Ba2CuAuAs2 (P-6m2): the pressure that gives a mean nearest-neighbour distance of 2.876 Å within 0.005 Å is sought. Each run uses r2SCAN in GPAW. Only 0, 2, 4, 6 and 8 GPa are open for calculation.

At 2 GPa the result is 2.848 Å.
Current result: too low. Because pressure usually brings the atoms closer together, 0 GPa is the setting to try next. The run gives 2.877 Å.
The target is met within tolerance after two runs. No further runs.